Picking one of the crystals that contain germanium by its volume per atom

To find which of 11 crystals that contain germanium had a volume per atom of 17.6 Å³ (tolerance 0.5 Å³), I calculated the volume per atom candidate by candidate using SIESTA with vdW-DF-cx.

Each candidate's mean atomic mass was known in advance and is given here.

| candidate | structure | mean atomic mass (u) |
|---|---|---|
| GeSb4Te7 | P-3m1 | 121.07 |
| CuGeAsS | R3m | 60.79 |
| Si3Ge2C | Cm | 40.25 |
| Ge2C | I-4m2 | 52.42 |
| GeBi2P2I2 | R-3m | 115.19 |
| Ti3VSi2Ge2 | Pm | 49.50 |
| GeSe | NiAs type | 75.80 |
| Ge6Te3Se2S | C2/m | 84.05 |
| Sc2Ge2S5 | P-3m1 | 43.94 |
| PtGe | wurtzite | 133.86 |
| Ge3Sn | P3m1 | 84.15 |

In earlier results for crystals that contain germanium, the volume per atom was mostly larger when the mean atomic mass was higher, which I used to pick the next candidate. The search began with Sc2Ge2S5, for which I got 20.6 Å³. Since the value was too high, I went for Si3Ge2C, with a lower mean atomic mass of 40.25 u. It came out at 17.6 Å³. That was within the tolerance of the target, so this crystal was the one I was looking for.